Calculations with PBEsol in Quantum ESPRESSO 7.5 were run to find the pressure that brings the lattice parameter a of SrSe (rock salt) to 5.9235 Å, within 0.0100 Å. Calculations can only be run at 0, 2, 4 and 8 GPa.

With the first setting, 0 GPa, the value is 6.1902 Å. Because pressure usually shortens the lattice parameters, a value that is too high calls for a move toward 4 GPa. The run there gives 6.0384 Å. Drawing a straight line through the last two results puts the target near 7.0 GPa, so the next run is at 8 GPa. It gives 5.9242 Å. That is close enough to 5.9235 Å, so the search stops after three runs.